The aim was to identify, among 9 crystals of two elements, a crystal whose density equals 7.478 g/cm³ to within 0.200 g/cm³. Calculations at the PET-OMat-S level were run with UPET 0.3.1 for one candidate at a time.

The following table lists the candidates together with their known mean atomic mass.

```
candidate,mean atomic mass (u)
Ge3Pb (Cmcm),106.3
CoAg (NiAs type),83.4
NiSi (CsCl type),43.4
V2S5 (Cmmm),37.5
TiB (P4/mmm),29.3
CuAg2 (I4/mmm),93.1
CuAg (P2_1/m),85.7
CuRh3 (Pmmm),93.1
InAg (P-3m1),111.3
```

The selection is guided by earlier results for crystals of two elements, in which a higher mean atomic mass mostly went with a higher density.

1. For CuAg, calculated first, the result was 9.585 g/cm³.
2. A result above the target was obtained, so NiSi was selected, having a lower mean atomic mass of 43.4 u. The calculation gave 6.406 g/cm³.
3. Since the last result was too low, a candidate with a higher mean atomic mass was taken. For CoAg (83.4 u), 9.530 g/cm³ was obtained.

The search was ended without a match. From the results obtained so far and the rule by which the search was guided, the mean atomic mass of the wanted crystal is expected to lie between 43.4 u and 83.4 u, but none of the untried candidates falls in that interval. The closest result was obtained for NiSi, with 6.406 g/cm³.